Goal: a density of 8.411 g/cm³ ± 0.010 g/cm³ for Nb3Ga (Pm-3n), by varying the strain along [001] under uniaxial stress. Calculations: PBE, GPAW 26.7.0. Runs can be made at -3, -1.5, 0, +1.5 and +3 % only.

At +3 %: 8.255 g/cm³. Value too low. Since stretching a crystal usually lowers its density, next: 0 %, giving 8.345 g/cm³. A straight line through the last two runs reaches the target near −2.2 %. The nearest available setting, −1.5 %, gives 8.387 g/cm³. The last two runs, joined by a straight line, point to about −2.4 %. At −3 %, the closest available, the result is 8.441 g/cm³. Neither −3 % nor −1.5 %, adjacent settings whose results straddle 8.411 g/cm³, is within the tolerance. The nearer result is that of −1.5 %, 8.387 g/cm³, and interpolating between the two gives roughly −2.2 %.

The table lists every run above in order of execution.

```
strain (%)	density (g/cm³)
3	8.255
0	8.345
-1.5	8.387
-3	8.441
```